# The volume per atom of crystals of space group Pnma that contain aluminium: looking for a target value

Out of 11 crystals of space group Pnma that contain aluminium, I looked for one with a volume per atom of 16.0 Å³, within 0.4 Å³. Each candidate was calculated in turn using PBEsol in VASP.

For each candidate, the known mean atomic mass is shown in the table below.

```
candidate,mean atomic mass (u)
Al2SnO5,31.58
AlPO4,20.33
TiAl,37.42
AlInTe2,99.25
Al2GeO5,25.82
Al3Ni,34.91
AlGa,48.35
AlHSe2,46.48
AlPt,111.03
Al2SiO5,20.26
YAlO3,32.78
```

Previous results indicate that, for crystals of space group Pnma that contain aluminium, those with a higher mean atomic mass tend to have a larger volume per atom as well. I used this to select the candidates.

For the first candidate, Al2SnO5, the volume per atom is 11.7 Å³. The value is below the target, so the next candidate has a higher mean atomic mass. This is AlGa (48.35 u), which gives 17.7 Å³. A linear estimate based on the last two results suggests a mean atomic mass of about 43.60 u. Of the remaining crystals, AlHSe2 (46.48 u) lies nearest to this, and its result is 19.3 Å³. The result for AlHSe2 moved away from the target, against the rule of thumb, so the mean atomic mass is clearly not all that matters. The search continues below. Since the result is too high, I moved to YAlO3, whose mean atomic mass is lower at 32.78 u, and this gives 10.1 Å³. The last two results give a linear estimate of about 41.57 u for the mean atomic mass. Among those left, TiAl comes nearest at 37.42 u, and its result is 15.8 Å³. Since this is within the tolerance, the search ended here with the crystal that was being looked for, having needed five runs.